Which of 10 crystals that contain aluminium has a band gap of 1.29 eV, within 0.08 eV? We calculate the band gap one candidate at a time with LDA in FLEUR MaX-R8.1. Structural relaxation was done separately, with PBEsol.

The mean atomic mass is already known for each candidate and is listed below.

```
candidate,structure,mean atomic mass (u)
Al3InP4,Amm2,39.96
GaAlAs2,Pmn2_1,61.64
Eu2Al3In,R-3m,83.28
AlIn3Bi2P2,R3m,106.42
VAl3,I4/mmm,32.97
YAl2GaN4,P-42m,33.58
ScAl3N4,Pm-3m,22.74
AlNiRuMo,P4mm,70.67
AlIn2P3,I-4m2,58.26
AlN,zinc blende,20.49
```

In earlier results for crystals that contain aluminium, candidates with a higher mean atomic mass were mostly those with a smaller band gap. This informs which one we try next. Starting with AlNiRuMo, we obtain a band gap of 0.00 eV. Since the value falls short, we try Al3InP4, whose mean atomic mass is lower at 39.96 u. It gives 1.27 eV. This is the crystal we were after, which completes the search.